# The maximum atomic spin moment across sheets that contain bromine: a search for one value

We search 10 sheets that contain bromine for a maximum atomic spin moment of 2.56 μB, within 0.01 μB, calculating one candidate at a time with PBE in Quantum ESPRESSO 7.5.

We already know the mean nearest-neighbour distance of each candidate from previous calculations. The values are as follows.

| candidate | mean nearest-neighbour distance (Å) |
|---|---|
| CrCo3S4Br4 | 2.32 |
| Cr3CoS4Br4 | 2.38 |
| CrBr3 | 2.52 |
| CrSBr | 2.43 |
| VBrO | 2.15 |
| VCrBr2O2 | 2.15 |
| CrBrO | 2.16 |
| CrCoS2Br2 | 2.34 |
| VCr3Br4O4 | 2.15 |
| CoBr2 | 2.58 |

Earlier results on sheets that contain bromine point to a trend: where the mean nearest-neighbour distance is larger, the maximum atomic spin moment is mostly larger. This trend guides the choice. For Cr3CoS4Br4, our first candidate, the maximum atomic spin moment is 2.68 μB. That is too high, so we turn to a crystal with a smaller mean nearest-neighbour distance: CrCo3S4Br4, with 2.32 Å. It gives 2.56 μB. We find our crystal in CrCo3S4Br4, with 2.56 μB, after two runs.